# Selecting from crystals of space group P-3 by minimum direct gap

Goal: among 8 crystals of space group P-3, find one with a minimum direct gap of 5.7 eV within 0.1 eV. Each candidate is calculated in turn with PBE using Quantum ESPRESSO 7.5. Known values of mean atomic mass for the candidates are as follows.

```
candidate,mean atomic mass (u)
Li2MgPbP2O8,31.09
CaLi2MgP2O8,19.16
BaLi2MgP2O8,26.10
TiTl2As2S6,72.62
BaNa2MgP2O8,28.40
SrLi2MgP2O8,22.55
K2Si2Pb2O7,50.83
K2Sr2Si2O7,32.43
```

Earlier results for crystals of space group P-3 show that those with a higher mean atomic mass mostly have a smaller minimum direct gap. This guides the choice.

Starting with Li2MgPbP2O8 gives 4.9 eV.

That is too low, so a crystal with a lower mean atomic mass is next: SrLi2MgP2O8, whose mean atomic mass is 22.55 u. It gives 5.8 eV.

The search ends here, after two runs: this crystal meets the target, 5.7 eV.